### Ionisation energy across films with (11-20) faces

The question is which of 9 films with (11-20) faces has an ionisation energy of 8.14 eV, within 0.08 eV. I calculated the ionisation energy for one candidate at a time, with HSE06@PBE in GPAW 26.7.0. The geometries come from an earlier relaxation with PBE. That is not the method behind the values here.

Each candidate's band gap is known from earlier calculations, as follows:

```
candidate       crystal structure                   film  band gap (eV)
Pb2TeSe(11-20)               R-3m                  9.0 Å          1.495
GaBP2(11-20)                 P3m1                  8.8 Å          1.338
LiNbS3(11-20)                 R3c                  9.5 Å          2.341
GaAl3N4(11-20)               P3m1                  6.3 Å          3.679
NaLaSeO(11-20)                R3m                  6.0 Å          2.642
Ga2AsP(11-20)                P3m1                  7.9 Å          2.179
KYS2(11-20)                  R-3m                 10.1 Å          3.218
Zn3CdS4(11-20)                  –  8 Å, S at the surface          3.306
LiTaO3(11-20)                 R3c                  7.8 Å          4.873
```

The choice was guided by earlier results for films with (11-20) faces. In those, a larger band gap mostly came with a higher ionisation energy.

1. The search began with GaBP2(11-20). That gives 5.34 eV.
2. This falls short. GaAl3N4(11-20) has a larger band gap, 3.679 eV, so I tried it next. It gives 6.72 eV.
3. The result is below the target. I moved to a crystal with a larger band gap, LiTaO3(11-20) with 4.873 eV. It comes out at 8.20 eV.

So this is the crystal that meets 8.14 eV.